### Nb2SiC (Pmmn): pressure required for a target volume per atom

For Nb2SiC (Pmmn), the aim is a volume per atom of 13.2 Å³, within 0.1 Å³, by adjusting the pressure. Each run is calculated with r2SCAN in VASP. Runs could be performed at 0, 4, 8, 12 and 16 GPa and at no other settings.

The search starts at 0 GPa, which gives 14.2 Å³. The value so far is too high. Since pressure lowers the volume per atom, the next setting is 8 GPa, which gives 13.7 Å³. Drawn through the last two runs, a straight line meets the target at about 16.0 GPa. The next run is at 16 GPa, the nearest setting, and gives 13.2 Å³. This is close enough to the target, and three runs suffice.